The aim was to find the biaxial strain in the (0001) plane at which the minimum direct gap of ZnAl3GaCdO8 (R3m) reached 3.530 eV, within 0.005 eV. Calculations with r2SCAN in the unnamed plane-wave code were used. Runs were possible only at -1.5, -0.75, 0, +0.75 and +1.5 %.

The first run, at 0 %, gave 3.542 eV.

One run above the target left the direction open, so the next was made at −1.5 %. It gave 3.571 eV.

From a straight line through the last two points, the target lay at about +0.62 %. A run at the nearest available setting, +0.75 %, returned 3.515 eV.

Results for the neighbouring settings 0 % and +0.75 % fell on either side of 3.530 eV, both outside the tolerance, so no setting was found. Interpolating linearly gave about +0.33 %. The closest run was 0 %, with 3.542 eV.